This search looks for a Fermi velocity of 6.109 ×10⁵ m/s, within 0.100 ×10⁵ m/s, among 8 crystals that contain niobium. Each candidate is calculated in turn, using rSCAN in GPAW. Structure relaxation was done with PBE prior to the calculations listed here.

Each candidate's mean atomic mass is already known. It is listed below.

| candidate | structure | mean atomic mass (u) |
|---|---|---|
| ZrNbCN | P4/mmm | 52.54 |
| NbC | P6_3/mmc | 52.46 |
| NbC | zinc blende | 52.46 |
| TaNbC2 | P-6m2 | 74.47 |
| TaNbP2 | P-6m2 | 83.95 |
| NbVC2 | P-6m2 | 41.97 |
| NbAl | WC type | 59.94 |
| NbZn3 | Cu3Au type | 72.26 |

Among crystals that contain niobium, a higher mean atomic mass mostly goes with a lower Fermi velocity. Earlier results show this, and the search uses it. The first candidate is TaNbP2. Its Fermi velocity comes out as 3.623 ×10⁵ m/s. The result is below the target. Next is NbAl, whose mean atomic mass is lower, at 59.94 u. It gives 5.292 ×10⁵ m/s. This falls short. The next candidate, NbC (P6_3/mmc), has a lower mean atomic mass of 52.46 u. Its result is 6.125 ×10⁵ m/s. The search is complete. This is the crystal it was looking for.